A search through zinc-doped crystals that contain sulfur for a given change in volume per atom

Among 9 zinc-doped crystals that contain sulfur, the search looks for one whose change in volume per atom comes to 0.8 %, give or take 0.1 %, calculating candidates one by one with PBE in VASP.

What earlier calculations tell us about the distance to the site's neighbours of the candidates is summarised in this table.

```json
[
  {"candidate": "Ta2Ag2Te3S3", "crystal structure": "Amm2", "defect": "Zn-doped, cell of 30 atoms", "mean distance to neighbours (Å)": 2.4670},
  {"candidate": "Sc2CdS4", "crystal structure": "I-4", "defect": "Zn-doped, cell of 35 atoms", "mean distance to neighbours (Å)": 2.3637},
  {"candidate": "ScAl2GaS6", "crystal structure": "R3", "defect": "Zn-doped, cell of 30 atoms", "mean distance to neighbours (Å)": 2.5286},
  {"candidate": "Co3S4", "crystal structure": "Fd-3m", "defect": "Zn-doped, cell of 28 atoms", "mean distance to neighbours (Å)": 2.3070},
  {"candidate": "AlInCu2S4", "crystal structure": "I-4", "defect": "Zn-doped, cell of 32 atoms", "mean distance to neighbours (Å)": 2.3702},
  {"candidate": "CaLu2S4", "crystal structure": "spinel", "defect": "Zn-doped, cell of 28 atoms", "mean distance to neighbours (Å)": 2.4570},
  {"candidate": "AlInS3", "crystal structure": "R32", "defect": "Zn-doped, cell of 30 atoms", "mean distance to neighbours (Å)": 2.5888},
  {"candidate": "CuInS2", "crystal structure": "I-42d", "defect": "Zn-doped, cell of 32 atoms", "mean distance to neighbours (Å)": 2.3811},
  {"candidate": "KZrCuS3", "crystal structure": "Cmcm", "defect": "Zn-doped, cell of 36 atoms", "mean distance to neighbours (Å)": 2.3210}
]
```

For zinc-doped crystals that contain sulfur, previous calculations show that those with a larger distance to the site's neighbours usually have a smaller change in volume per atom, and the search makes use of this trend.

The calculation begins with Zn-doped Co3S4 and returns 3.0 %.

Being too high, the result points towards a larger distance to the site's neighbours, so Zn-doped CuInS2 is tried next. Its distance to the site's neighbours is 2.3811 Å, and it yields −1.8 %.

Joining the last two results with a straight line points to a distance to the site's neighbours of about 2.3410 Å. Among those still untried, Zn-doped KZrCuS3 (2.3210 Å) is nearest, and its result is 0.8 %.

This is within the tolerance of the target value, so this crystal is the answer.